# Selecting from crystals of space group I-4 that contain tellurium by bulk modulus

Among 15 crystals of space group I-4 that contain tellurium, we look for a bulk modulus of 30 GPa, allowing 1 GPa. Candidates are calculated one after another with PBEsol in VASP 6.6.1.

Earlier calculations provide the following volumes per atom for the candidates.

```
candidate   volume per atom (Å³)
In2CdTe4                    34.5
Tl2CuAgTe4                  32.3
InTlTe5                     33.5
ZnAl2Te4                    30.0
LiGa2AgTe4                  29.5
LiAgB2Te4                   23.1
Cd4TeSeS2                   27.8
GaCuHg2Te4                  30.4
ZnIn2Te4                    32.8
GaAuHg2Te4                  32.0
HfSnTe4                     36.0
GaInCu2Te4                  28.2
LiIn2AgTe4                  32.7
CaIn2Te4                    34.7
Li2AlGaTe4                  29.5
```

Earlier results for crystals of space group I-4 that contain tellurium show that those with a larger volume per atom mostly have a lower bulk modulus, which guides our choice among them.

The first candidate is Cd4TeSeS2, with a bulk modulus of 54 GPa. The value is above the target. The next candidate should have a larger volume per atom. InTlTe5 has 33.5 Å³, and it gives 19 GPa. The last two results point, on a straight line, to a volume per atom of about 31.7 Å³. The nearest remaining crystal is GaAuHg2Te4, with 32.0 Å³, giving 48 GPa. A linear estimate from the last two points suggests a volume per atom near 32.9 Å³. Of those left, ZnIn2Te4, at 32.8 Å³, comes closest and yields 29 GPa. That matches the target of 30 GPa, so this is the crystal sought.